Which of the crystals of space group Imm2 has the wanted minimum optical phonon frequency?

The goal here is to find, among 10 crystals of space group Imm2, a crystal with a minimum optical phonon frequency of 71 cm⁻¹, within 1 cm⁻¹. Each candidate is calculated separately with r2SCAN in VASP.

The following table shows the known mean atomic mass of each candidate.

\begin{tabular}{lr}
\hline
candidate & mean atomic mass (u) \\
\hline
GaIn2P3 & 65 \\
In3Sb2As & 110 \\
Al3BiAs2 & 73 \\
Ga3Sb2As & 88 \\
Al3Sb2As & 67 \\
Al3As2P & 44 \\
AlIn2As3 & 80 \\
GaIn2SbP2 & 81 \\
GaIn2As3 & 87 \\
Al2InAsP2 & 51 \\
\hline
\end{tabular}

We can narrow the search with a trend seen in earlier results for crystals of space group Imm2: those with a higher mean atomic mass mostly have a lower minimum optical phonon frequency.

We begin with AlIn2As3. Its minimum optical phonon frequency comes out as 58 cm⁻¹. The value falls short of the target, so we go to a lower mean atomic mass. For GaIn2P3 (mean atomic mass 65 u), the result is 71 cm⁻¹. This result meets the tolerance, so this crystal is the one we wanted.